Question: at what biaxial strain in the (10-10) plane is the volume per atom of Sb (R-3m) equal to 29.603 Å³, within 0.040 Å³? Method: PBEsol calculations with VASP 6.6.1. Keep in mind that runs can be done at -2.25, -1.5, -0.75 and 0 % and nowhere in between.

Start with 0 %: the result is 29.865 Å³. The current value is too high. Since stretching a crystal usually gives it more volume, we choose -0.75 %, and the result is 29.617 Å³. This meets the target within the tolerance, and the search ends.